At which biaxial strain in the (010) plane does Zn2CdTe2Se (Cm) reach a mean nearest-neighbour distance of 2.547 Å, within 0.002 Å? We answer this with Stillinger-Weber calculations in LAMMPS. The available settings are -2.4, -1.2, 0, +1.2 and +2.4 %, and runs are limited to these.

The first run, at 0 %, gives 2.560 Å.

Next comes -1.2 %, chosen because stretching a crystal usually moves its atoms apart and the value so far is too high. This run gives 2.548 Å.

That is close enough to the target of 2.547 Å, and the search stops here.